**Which of the crystals that contain selenium came closest to the wanted shear modulus**

In this example we had 10 crystals that contain selenium and wanted to find one with a shear modulus of 21 GPa, within 1 GPa. We calculated the shear modulus with SevenNet-0 in SevenNet 0.13.0, one candidate at a time. Earlier calculations had given us the formation energy for each candidate. The table below lists them.

| candidate | formation energy (eV/atom) |
|---|---|
| AlGa2Ag3Se6 (C2) | −0.501 |
| Mg6ZnSe7 (R-3m) | −1.100 |
| Sc2SeSO (P6_3mc) | −2.318 |
| MgZn3Se4 (P3m1) | −0.846 |
| LaTiSeO2 (P4/mmm) | −2.357 |
| Mg2HgTe2Se (P3m1) | −0.719 |
| Pb2SeS (P4/mmm) | −0.549 |
| Cd6TeSeS4 (P3m1) | −0.594 |
| Pb6Se5O (C2/m) | −0.583 |
| CaSe (rock salt) | −2.032 |

Our choice was guided by earlier results for crystals that contain selenium. In those, a higher formation energy had mostly come with a lower shear modulus.

We started with CaSe. Its shear modulus was 24 GPa. This was too high, so next we chose a crystal with a higher formation energy: Mg6ZnSe7, whose formation energy is −1.100 eV/atom. It gave 27 GPa. Here the rule of thumb failed: the result for Mg6ZnSe7 was further from the target than before. Other things besides the formation energy played a part, so we went on. Since the value was too high, the next candidate needed a higher formation energy. We took Mg2HgTe2Se (−0.719 eV/atom), which gave 12 GPa. Using a linear estimate from the last two results, we expected the target at a formation energy of about −0.948 eV/atom. Among the remaining candidates, MgZn3Se4 was nearest, at −0.846 eV/atom. It gave 21 GPa. Since this matched the target of 21 GPa closely enough, we had found the crystal we wanted.